The question here is at which share of Se replaced by S the lattice parameter c of InSe (R3m) reaches 24.073 Å, to within 0.040 Å. We answer it with PBE+D3(BJ) calculations in VASP 6.6.1. Runs were not possible at arbitrary settings. We could use 0, 25, 50, 75 and 100 % and no others.

To start, we try 0 %, which gives 24.835 Å. With the starting setting at one extreme and its result too high, the remaining options all lay in one direction. Following that direction, 25 % was run next and gave 24.645 Å. Since the last step helped but did not reach the target, we take 50 %, further along, and get 24.479 Å.

That was a step the right way, yet too small. The next run is further on, at 75 %, and it yields 24.272 Å. The last two runs define a straight line, and it meets the target at about 99 %. Since 100 % is the nearest setting we can use, we run there and find 24.061 Å. That is close enough to the target of 24.073 Å, and no further runs were needed. In total the search took five runs.